The question is which of these 12 crystals of space group Pmm2 has a minimum direct gap of 0.7 eV, within 0.1 eV. The minimum direct gap is calculated with PBEsol in VASP, one candidate at a time. Earlier calculations give the formation energy for every candidate, listed below.

| candidate | formation energy (eV/atom) |
|---|---|
| Mg2ZnHgTe3S | −0.6096 |
| Ba3MgSn4O12 | −2.1850 |
| AlGa5As6 | −0.3340 |
| KTi2AlO6 | −2.7712 |
| MgCdSeS | −0.9446 |
| Si7Ge5 | 0.0163 |
| Ga2SbP | −0.1979 |
| Cs2Pb2I3Br3 | −1.2782 |
| ScAlAsP | −0.6123 |
| Cd4TeSe3 | −0.5057 |
| SrCaPI | −1.1445 |
| Mg3HgSe2S2 | −1.0192 |

Among crystals of space group Pmm2, a higher formation energy has mostly gone with a smaller minimum direct gap in earlier results, so the next candidate is chosen accordingly.

I started with Cs2Pb2I3Br3 and got a minimum direct gap of 1.4 eV. That is too high, so the next pick has a higher formation energy: ScAlAsP, with −0.6123 eV/atom. It gives 1.2 eV. The result is above the target, so I moved to a crystal with a higher formation energy, namely Ga2SbP at −0.1979 eV/atom. It gives 0.2 eV. The straight line through the two most recent results crosses the target at a formation energy of about −0.4051 eV/atom. AlGa5As6, at −0.3340 eV/atom, is the closest candidate left and gives 0.6 eV. This is close enough to 0.7 eV, and the search ends here after four runs.